**Candidates among crystals that contain boron for a set density**

The search covers 13 crystals that contain boron. The goal is a density within 0.20 g/cm³ of 4.26 g/cm³, computed with PBE in VASP 6.6.1 for one candidate after another. The mean atomic mass of each candidate is known in advance and given below.

| candidate | mean atomic mass (u) |
|---|---|
| Si3B4 (Cmmm) | 18.2 |
| Ti2B (P6/mmm) | 35.5 |
| Al3Si2B (Fmmm) | 24.7 |
| Zr7B (R-3) | 81.2 |
| B3C2 (R3m) | 11.3 |
| ScB2P3 (P4/mmm) | 26.6 |
| BP (Pmma) | 20.9 |
| BaTl3B (P6_3/mmc) | 152.3 |
| GaB3As4 (P-43m) | 50.2 |
| Al3WB2 (P-4m2) | 47.7 |
| BeB2P3 (C2) | 20.6 |
| MgB2 (I4/mmm) | 15.3 |
| B5P (C2/m) | 14.2 |

Earlier calculations on crystals that contain boron show mean atomic masses and densities rising mostly together: a higher mean atomic mass tends to come with a higher density. The search relies on this.

1. B3C2 is calculated first and gives 2.52 g/cm³.
2. To raise the value, the next choice has a higher mean atomic mass: GaB3As4, with 50.2 u, giving 5.15 g/cm³.
3. A straight line through the last two results puts the target at a mean atomic mass of about 37.0 u. Of the remaining candidates, Ti2B comes nearest (35.5 u) and gives 4.17 g/cm³.

The result meets the target, so this crystal ends the search.